This search went through 13 bismuth-doped crystals to find one with a change in volume per atom of 2.351 %, within 0.200 %, with the change in volume per atom obtained for each candidate in turn from PBEsol calculations in VASP 6.6.1.

Before the search began, we collected the distance to the site's neighbours of each candidate from earlier calculations, as shown in the table.

| candidate | crystal structure | defect | mean distance to neighbours (Å) |
|---|---|---|---|
| Cu2Sb | P4/nmm | Bi-doped, cell of 24 atoms | 2.8090 |
| Si2Ge3C | Cm | Bi-doped, cell of 36 atoms | 2.3002 |
| TaPbS2 | P6_3/mmc | Bi-doped, cell of 32 atoms | 2.8775 |
| Ti4C3N | Pm-3m | Bi-doped, cell of 32 atoms | 2.2905 |
| Si3Ge3N8 | C2 | Bi-doped, cell of 28 atoms | 2.1689 |
| ZnHgTeSe | R3m | Bi-doped, cell of 28 atoms | 2.7544 |
| ZrHf3O8 | I-42m | Bi-doped, cell of 24 atoms | 2.1959 |
| ZnWO4 | P2/c | Bi-doped, cell of 24 atoms | 2.2885 |
| TiO2 | Pbcn | Bi-doped, cell of 24 atoms | 2.1856 |
| Mg2Cd2Te3Se | R3m | Bi-doped, cell of 32 atoms | 2.8303 |
| KLiSnN2 | P-4m2 | Bi-doped, cell of 30 atoms | 2.2145 |
| CaLiSb | P4/nmm | Bi-doped, +1% biaxial strain in the (001) plane, cell of 24 atoms | 3.0860 |
| MgCr2O4 | I4_1/amd | Bi-doped, cell of 28 atoms | 2.1798 |

We used a trend seen in earlier results for bismuth-doped crystals: a larger distance to the site's neighbours mostly went with a smaller change in volume per atom.

1. The first candidate was Bi-doped MgCr2O4, whose change in volume per atom came out at 5.560 %.
2. With the result too high, we chose Bi-doped ZnHgTeSe, whose distance to the site's neighbours of 2.7544 Å was larger. Its calculation gave −0.279 %.
3. The result was below the target, and we moved to a smaller distance to the site's neighbours with Bi-doped Si2Ge3C (2.3002 Å), which gave 2.211 %.

With this result close enough to 2.351 %, the search among the crystals was complete.